### Finding a crystal with a chosen effective hole mass among crystals that contain aluminium

This entry searches 9 crystals that contain aluminium for an effective hole mass of 0.12 mₑ. A deviation of 0.02 mₑ is accepted. Each candidate is calculated in turn with AM05 in SIESTA 5.4.2. These calculations start from structures relaxed with PBE. Earlier calculations give the minimum direct gap of each candidate. The table lists these values.

| candidate | structure | minimum direct gap (eV) |
|---|---|---|
| Al4GaSb5 | I-4 | 1.020 |
| Al4SbAs2P | R3m | 0.655 |
| Al4GaAs5 | I-4 | 1.542 |
| Al3Sb2As | P-4m2 | 0.797 |
| LaScAl2O6 | R32 | 3.816 |
| Y2Sc3AlN6 | P3m1 | 1.696 |
| Al2GaBN4 | Pm | 3.268 |
| Al2GaSb3 | Imm2 | 0.770 |
| Al2GaIn2P5 | Cm | 1.614 |

For crystals that contain aluminium, the minimum direct gap and the effective hole mass tend to rise together. A larger minimum direct gap usually means a larger effective hole mass. The search uses this pattern.

First, Al2GaIn2P5 is calculated. It gives 0.25 mₑ.

The value is too high. The search moves to a smaller minimum direct gap. For Al4GaSb5, with 1.020 eV, the result is 0.14 mₑ.

This is the crystal sought. The search stops after two runs.